**The share of Si replaced by Ge at which Si5SnC6 (Cm) reaches the density I was after**

My question here is simple: what share of Si replaced by Ge brings the density of Si5SnC6 (Cm) to 4.6 g/cm³, give or take 0.1 g/cm³? To find out, I ran PBEsol calculations in GPAW. Only the following settings could be computed: 0, 20, 60, 80 and 100 %.

I started at 60 % and got 5.3 g/cm³.
That is too high, and one run does not tell me which way to go, so I tried 100 % next. It gives 6.1 g/cm³.
A straight line through the last two runs reaches the target at about 25 %. The nearest setting available is 20 %, and it gives 4.5 g/cm³.
That is close enough to the target of 4.6 g/cm³, so the search ends after three runs.